Finding the share of Li replaced by Mg that gives Li (bcc) a chosen mean nearest-neighbour distance

For Li (bcc), which share of Li replaced by Mg gives a mean nearest-neighbour distance of 2.9511 Å, within 0.0040 Å? We answer this with calculations in SIESTA, using PBE. Calculations can be run only at the following settings: 0, 12.5, 62.5, 87.5 and 100 %.

We begin at 12.5 %, which gives 2.9630 Å.
The result exceeds the target, but it does not tell us which way to go. A second run at 62.5 % gives 3.0043 Å.
Since the last step took us the wrong way, the next run is on the other side, at 0 %. It yields 2.9531 Å.
That is close enough to the target to count, and the search ends here.